This search determines the biaxial strain in the (0001) plane that brings the density of BaMg2P2 (P-3m1) to 3.315 g/cm³, within 0.007 g/cm³. Calculations use PET-OMat-S+D3(BJ) and are performed in UPET. Runs are available only at the following settings: 0, +0.75, +1.5 and +2.25 %.

The first run is made at 0 % and gives 3.367 g/cm³. The current result is too high. It is known that stretching a crystal usually lowers its density. Accordingly, +1.5 % is chosen next. Result: 3.296 g/cm³. The last two results, joined by a straight line, put the target near +1.10 %. The run is made at +0.75 %, the closest available setting, and gives 3.331 g/cm³. Since the target of 3.315 g/cm³ lies between the results for the adjacent settings +0.75 % and +1.5 %, and neither is within the tolerance, the search stops here. Best result: +0.75 %, with 3.331 g/cm³. The straight line joining both results crosses the target at roughly +1.09 %.